### Choosing the pressure for a desired density in ZrN (rock salt)

The aim of this search is to find the pressure at which the density of ZrN (rock salt) reaches 7.195 g/cm³, within 0.010 g/cm³. The question is answered with optB88-vdW calculations in VASP 6.6.1. The calculations are possible at the settings 0, 2.5, 5, 7.5 and 10 GPa and at no others.

The initial run is made at 10 GPa and gives 7.463 g/cm³. So far the value is too high. Since pressure raises the density, the next setting should lie on the side that corrects this, and 7.5 GPa was chosen. It gave 7.399 g/cm³. The last two runs define a straight line that crosses the target at about -0.5 GPa. Of the available settings, 0 GPa is closest, and it yields 7.194 g/cm³. This is close enough to the target to end the search, which took three runs in total.

All runs described in this section appear in the following table, listed in the sequence in which they were made.

```
pressure (GPa)  density (g/cm³)
10                        7.463
7.5                       7.399
0                         7.194
```